Target: Fermi velocity of PdTe2 (CdI2 type) equal to 6.45 ×10⁵ m/s ± 0.02 ×10⁵ m/s, varying the biaxial strain in the (0001) plane. Method: PBEsol, run in the unnamed plane-wave code. Only the settings -1, 0, +1 and +2 % can be computed.

Run 1: at −1 %, result 6.78 ×10⁵ m/s.

With 0 %, the next run gives 6.66 ×10⁵ m/s. This setting was chosen because the first run, made at the outermost available setting, gave a value above the target, which leaves settings on one side only.

A straight line through the last two runs reaches the target at about +1.7 %. The nearest available setting is +2 %, which gives 6.44 ×10⁵ m/s.

With this result the target of 6.45 ×10⁵ m/s is reached within the tolerance, and the search stops.

A complete record of the runs, in the order carried out, is given below.

| strain (%) | mean Fermi velocity (×10⁵ m/s) |
|---|---|
| −1 | 6.78 |
| 0 | 6.66 |
| 2 | 6.44 |